**Search over pressure for a target density of TiH2 (fluorite)**

The target was a density of 3.975 g/cm³ for TiH2 (fluorite), with a tolerance of 0.006 g/cm³, and the setting to find was the pressure. All runs used rev-vdW-DF2 in CP2K. Only the settings 0, 1.5, 3 and 4.5 GPa were available for runs, so I could not check anything in between.

The starting point was 0 GPa, and the run there gave 3.857 g/cm³. The result so far was too low, and pressure raises the density. That pointed to 1.5 GPa as the next setting, which gave 3.897 g/cm³. Drawing a straight line through the last two results put the target at roughly 4.4 GPa, so I ran the closest available setting, 4.5 GPa. It gave 3.973 g/cm³. The result was within the tolerance, which ended the search after three runs.